We look for the biaxial strain in the (001) plane at which GaMo3 (Pm-3n) has a mean nearest-neighbour distance of 2.563 Å, within 0.001 Å. The runs use PBE in VASP 6.6.1. We can only run the calculations at 0, +0.75, +1.5 and +2.25 %.

The first run, at +0.75 %, gives 2.560 Å.

So far the result is too low. We know that stretching a crystal usually moves its atoms apart. This points to +1.5 %, which gives 2.563 Å. That matches 2.563 Å within the tolerance, and the search is done.